### The elastic constant C11 of crystals of space group P-3m1 and the choice of a candidate

Which of 13 crystals of space group P-3m1 has an elastic constant C11 of 47 GPa, within 10 GPa? The elastic constant C11 is calculated with SevenNet-0 in SevenNet, one candidate at a time. The table below lists the volume per atom for each candidate, taken from earlier calculations.

| candidate | volume per atom (Å³) |
|---|---|
| AlMo4P2C | 14.26 |
| Zr2GeO6 | 10.75 |
| ZnPb2Te3 | 31.22 |
| Ni3PdSi2 | 11.85 |
| Y2O3 | 13.91 |
| Li2PtC2 | 14.30 |
| LuYO3 | 13.29 |
| Ca2NF | 16.08 |
| Ti2InN3 | 10.66 |
| NiAgSn2 | 20.49 |
| TaNbP2 | 16.12 |
| Al2Cu9Ru | 12.54 |
| Al6CoNi2 | 14.91 |

Previous calculations on crystals of space group P-3m1 show a tendency for the elastic constant C11 to be lower when the volume per atom is larger, and this informs the selection. Starting with Ni3PdSi2, the result is 289 GPa. Since the result is too high, NiAgSn2 is chosen next for its larger volume per atom of 20.49 Å³. The result is 116 GPa. The value lies above the target. The next candidate has a larger volume per atom: ZnPb2Te3, at 31.22 Å³, which gives 45 GPa. The crystal therefore meets the requirement, and the search stops after three runs.